The search covers 11 crystals that contain gallium, with the goal of a band gap of 2.148 eV within 0.090 eV. One candidate at a time is calculated with r2SCAN+rVV10, run in VASP. The geometries of the crystals come from an earlier relaxation with rev-vdW-DF2. Each candidate's mean atomic mass, which is already available, is given in the table below.

\begin{tabular}{lr}
\hline
candidate & mean atomic mass (u) \\
\hline
GaGe2SbTe5 (P3m1) & 108.3 \\
GaBSbN3 (P3m1) & 40.7 \\
Ga2SbI (P-6m2) & 97.0 \\
Al2GaBN4 (Pmm2) & 23.8 \\
AlGaB2N4 (P3m1) & 21.8 \\
Ga3In2BN6 (P-6) & 44.5 \\
Ga2SbCl (P-6m2) & 74.2 \\
AlGaBN3 (Cmcm) & 24.9 \\
GaIn2B3N6 (P-6) & 34.7 \\
Ga4B2P3N3 (P3m1) & 36.3 \\
GaInO2 (Pna2\_1) & 54.1 \\
\hline
\end{tabular}

Earlier results for crystals that contain gallium show that those with a higher mean atomic mass mostly have a smaller band gap. This trend guides the choice of the next candidate.

The search starts with AlGaBN3. Its calculated band gap is 2.762 eV. Since the last result is too high, Ga3In2BN6 is chosen next for its higher mean atomic mass of 44.5 u. The calculation gives 1.188 eV. A straight line through the last two results puts the target at a mean atomic mass of about 32.5 u. Of the candidates left, GaIn2B3N6 (34.7 u) comes nearest, and it gave 2.108 eV. Its result matches the target of 2.148 eV within the tolerance, so the search stops after three runs with this crystal.